Goal: among 14 crystals that contain iron, find one with a bulk modulus of 60.66 GPa (tolerance 7.00 GPa). Each candidate is calculated separately in UPET at the PET-OMat-S level. Known volume per atom values for the candidates, from earlier calculations:

```
candidate   structure  volume per atom (Å³)
Li2FeTe2        P-4m2                  25.9
Fe2CoSn         F-43m                  13.3
Fe3Co3Pd           R3                  12.0
Mn2GaFeC       P4/mmm                  10.9
MnFe3           Fm-3m                  11.2
FeCo5NiPt        Immm                  11.7
Fe3Ni2Pt         P3m1                  12.3
FeNi2Bi3S8       R-3m                  21.3
Mn2FeCo         F-43m                  11.3
CaFe2AsP         I4mm                  15.5
Sr2FeSeO6       Fm-3m                  12.2
FeCoN2          P-4m2                   9.5
LiFeF4           Cmmm                  11.4
ThFeB4           Cmmm                  10.4
```

For crystals that contain iron, earlier results link a larger volume per atom with a lower bulk modulus in most cases. Candidates are picked with this in mind.

Beginning with ThFeB4 gives 218.29 GPa. To bring the value down, FeNi2Bi3S8 is chosen (volume per atom 21.3 Å³, larger). Result: 57.07 GPa. Match found. The search ends with this crystal.